## Finding a target band gap among crystals of space group R3m that contain carbon

We look among 11 crystals of space group R3m that contain carbon for one with a band gap of 1.80 eV, within 0.05 eV. The band gap is calculated with TPSS in VASP, one candidate after another. The geometries entering these calculations come from an earlier relaxation with PBE.

The table below gives the mean atomic mass of each candidate, which is known beforehand.

```
candidate  mean atomic mass (u)
Hf4VCN4                      83
Si7SnC8                      26
TiMoCN                       42
SiC                          20
HfSi4C5                      35
TiSiC2                       25
ZrSiC2                       36
Hf4TiCN4                     83
HfSiC2                       58
TaNbSiC                      78
HfMoCN                       75
```

Among crystals of space group R3m that contain carbon, a higher mean atomic mass mostly goes with a smaller band gap, as earlier results show. This tells us which candidates to try first.

For TaNbSiC, the first candidate, the calculation yields 0.00 eV.

To raise the value, the next candidate is SiC, with a lower mean atomic mass, namely 20 u. Its result is 1.82 eV.

This is close enough to the target of 1.80 eV, so this is the crystal we set out to find.